# Tuning the mean nearest-neighbour distance of SiSn (I-4m2) by pressure

The mean nearest-neighbour distance of SiSn (I-4m2) should reach 2.7138 Å within 0.0030 Å. The pressure is varied to find the point. Method: PET-OMAD-S, program: UPET. Calculations can be done for 0, 2, 4 and 6 GPa and for no other settings.

First setting 6 GPa. The value comes out as 2.6977 Å. Current value: too low. Since pressure usually brings the atoms closer together, the search moves toward 4 GPa. The run at 4 GPa gives 2.7152 Å. The target was 2.7138 Å. This result is within the tolerance. No further runs are needed.